Calculations with UPET at the PET-MAD-S 1.6 level were carried out candidate by candidate to find which of 12 crystals of space group R3m has a density of 5.64 g/cm³ within 0.10 g/cm³.

The table below gives the known mean atomic mass for all candidates.

<table>
<tr><th>candidate</th><th>mean atomic mass (u)</th></tr>
<tr><td>MgGeN2</td><td>31.24</td></tr>
<tr><td>ZnS</td><td>48.72</td></tr>
<tr><td>Ge3SnPb4</td><td>145.67</td></tr>
<tr><td>InAuSb2</td><td>138.83</td></tr>
<tr><td>Mg3Hg2SeS4</td><td>68.13</td></tr>
<tr><td>Cd2AsCl</td><td>83.80</td></tr>
<tr><td>GaIn4Sb5</td><td>113.78</td></tr>
<tr><td>Li4CuAgP2</td><td>32.64</td></tr>
<tr><td>Cd5Te4Se</td><td>115.14</td></tr>
<tr><td>SnTe</td><td>123.16</td></tr>
<tr><td>MgSnN2</td><td>42.76</td></tr>
<tr><td>Sb2AsP</td><td>87.35</td></tr>
</table>

Since earlier results for crystals of space group R3m show that a higher mean atomic mass mostly goes with a higher density, the candidates are chosen with this in mind.

The first candidate is Sb2AsP, with a calculated density of 5.27 g/cm³. Since the result falls short of the target, we moved to a higher mean atomic mass and calculated GaIn4Sb5 (113.78 u), obtaining 5.59 g/cm³. This matches the target of 5.64 g/cm³ within the tolerance, so this crystal is the one in question.